Searching crystals of four elements for a chosen mean nearest-neighbour distance

We want to find, among 11 crystals of four elements, a crystal whose mean nearest-neighbour distance is 2.868 Å, allowing 0.040 Å. The mean nearest-neighbour distance is calculated for one candidate after another with PBE in GPAW 26.7.0.

The mean atomic mass is already known for each candidate, as listed below.

| candidate | mean atomic mass (u) |
|---|---|
| MgZnGe2O6 (R3) | 33.1 |
| GaInAsP (Pmm2) | 72.6 |
| Zr2HfGeO8 (P-42m) | 46.8 |
| Co2Ni2Si3Ge (Pm) | 49.0 |
| Ag3TeS3Cl (R3m) | 72.9 |
| Ba2NbBiO6 (P4/mmm) | 67.3 |
| Li4ZnCd3As4 (P-43m) | 60.8 |
| In2AgAuSn2 (P-6m2) | 128.7 |
| Y2TaSbO8 (P2) | 50.7 |
| Ta2Nb2CN3 (P-6m2) | 75.2 |
| Hg2Sn2TeS3 (Pmmm) | 107.8 |

In earlier results for crystals of four elements, the mean atomic mass and the mean nearest-neighbour distance mostly rise together: a higher mean atomic mass tends to come with a larger mean nearest-neighbour distance. This informs which candidate we take.

The search begins with Co2Ni2Si3Ge, whose mean nearest-neighbour distance turns out to be 2.297 Å. The value falls short, so we go to Ta2Nb2CN3, whose mean atomic mass of 75.2 u is higher. We obtain 2.209 Å. Contrary to the rule of thumb, Ta2Nb2CN3 took us further from the target. The mean atomic mass alone does not decide the outcome, and we carry on. Since the value is too low, we pick a candidate with a higher mean atomic mass. That is In2AgAuSn2, at 128.7 u, which yields 3.027 Å. From a linear estimate based on the last two results, the target lies at a mean atomic mass of about 118.3 u. The nearest remaining candidate, Hg2Sn2TeS3 with 107.8 u, gives 2.857 Å. This crystal satisfies the requirement, and we can stop after four runs.